Our target is a density of 5.5 g/cm³ for Cs4I3Br (Im-3m), within 0.1 g/cm³. We vary the pressure and calculate each setting with PBE in VASP. At present the workflow accepts just the settings 0, 1.5, 3 and 6 GPa.

We begin with a run at 0 GPa, which gives 4.2 g/cm³. The current value is too low, and pressure raises the density. The next run therefore uses 1.5 GPa and returns 4.7 g/cm³. A linear estimate from the last two runs puts the target near 3.9 GPa. We run the nearest available setting, 3 GPa, and get 5.0 g/cm³. A straight line through the last two runs reaches the target at about 5.5 GPa. The nearest available setting is 6 GPa, and it gives 5.6 g/cm³. The result matches 5.5 g/cm³ within the tolerance, and the search stops after four runs.